### Which biaxial strain in the (100) plane gives the volume per atom we want for Hf2GeSnO8 (Immm)

This search looks for the biaxial strain in the (100) plane at which the volume per atom of Hf2GeSnO8 (Immm) hits 11.584 Å³ to within 0.010 Å³, using PBEsol as implemented in the unnamed code. Runs are possible only at -0.5, 0, +0.5 and +1 %.

A first calculation at 0 % yields 11.657 Å³. Our last value was too high, and since stretching a crystal usually gives it more volume, we know where to look next. The run at -0.5 % gives 11.578 Å³. This is close enough to the target of 11.584 Å³, and the search stops after two runs. If we interpolate between the runs, the setting for exactly 11.584 Å³ comes out near -0.462 %.